Using WC in SIESTA, we determine the biaxial strain in the (001) plane at which Na2GeO3 (Cmc2_1) attains a band gap of 3.07 eV, to within 0.01 eV. The structures come from a prior relaxation with r2SCAN. We compute this quantity only at -3, -1.5, 0, +1.5 and +3 %.

At 0 %, the calculation yields 3.13 eV. A second run at -3 % gives 3.20 eV. It is needed because the first value is too high and one run does not show which way to move. A linear estimate from the last two runs puts the target near +2.6 %, so we run at +3 %, the closest available setting, and obtain 3.01 eV. Drawing a straight line through the two latest results places the target at about +1.1 %. At the nearest setting, +1.5 %, we find 3.07 eV. With this value inside the tolerance around the target of 3.07 eV, the search concludes.